For Y2ScInN4 (P2/m), which biaxial strain in the (010) plane gives a mean nearest-neighbour distance of 2.314 Å, within 0.001 Å? We answer this with calculations in MACE 0.3.16, using MACE-MPA-0+D3(BJ). A run may be requested at -1.5, -1, -0.5 and 0 %, but not at any other setting.

We begin at −0.5 %, which gives 2.322 Å. The value so far is too high. Since stretching a crystal usually moves its atoms apart, the next setting to try is −1 %, which gives 2.315 Å. That is close enough to the target to count, and the search ends here.